Using HSE06 in VASP 6.6.1, we calculate the formation energy of 12 crystals of space group C2/m one by one until a value of -2.5000 eV/atom, within 0.0900 eV/atom, is found. Earlier calculations provide the volume per atom of each candidate, listed as follows.

| candidate | volume per atom (Å³) |
|---|---|
| AlWO4 | 9.87 |
| MgVSe2 | 19.67 |
| Ca2HgC3N6 | 14.48 |
| Y2AlCu3O6 | 13.37 |
| Ca2ScRuO6 | 11.91 |
| LaAlCu2O4 | 13.88 |
| LaGaAu2O4 | 15.64 |
| Sr2ScRuO6 | 12.62 |
| MgVO2 | 9.61 |
| LaInAu2O4 | 17.11 |
| SnPb5Te6 | 34.16 |
| YAl2Cu3O6 | 11.56 |

For crystals of space group C2/m, earlier results indicate that the formation energy is mostly higher where the volume per atom is larger. This trend guides the search.

1. We start with MgVSe2, which gives -1.3860 eV/atom.
2. Being above the target, the result calls for a smaller volume per atom. The next candidate, AlWO4 at 9.87 Å³, gives -2.5440 eV/atom.

With a result matching -2.5000 eV/atom, this crystal is the one sought, identified after two runs.